Selecting from crystals that contain nitrogen by density

The target is a density of 6.401 g/cm³ within 0.400 g/cm³. Candidates are 13 crystals that contain nitrogen, calculated successively with PBE+rVV10L in VASP 6.6.1.

Already known for all candidates is the mean atomic mass, shown below.

```
candidate,structure,mean atomic mass (u)
Ta4Nb2C3N3,P-62m,82.3
KMgScN2,P-4m2,27.3
Ca3BN3,P4/mmm,24.7
Sc2AlN3,I4/mmm,26.5
HfRu2N3,P-3m1,70.4
AlGa2N3,P-3m1,34.7
GaAlN2,P3m1,31.2
BN,zinc blende,12.4
AlBN2,P-6m2,16.5
VWN2,Pmm2,65.7
MoN,WC type,55.0
CdNi3N,Pm-3m,60.5
Hf2MoCN2,P3m1,82.2
```

The choice is guided by earlier results for crystals that contain nitrogen: those with a higher mean atomic mass mostly have a higher density.

The first candidate, BN, gives 3.473 g/cm³.

The value is too low. GaAlN2, with a higher mean atomic mass (31.2 u), gives 4.655 g/cm³.

A straight line through the last two results puts the target at a mean atomic mass of about 59.0 u. Of the remaining candidates, CdNi3N (60.5 u) comes nearest and gives 8.836 g/cm³.

The result exceeds the target. Next is MoN, with a lower mean atomic mass of 55.0 u, which yields 9.017 g/cm³.

Contrary to the rule of thumb, MoN moved the result away from the target. The mean atomic mass alone does not decide, and the search goes on. To lower the result, the next candidate has a lower mean atomic mass: AlGa2N3 at 34.7 u, yielding 6.247 g/cm³.

This crystal is the one sought, and the search ends.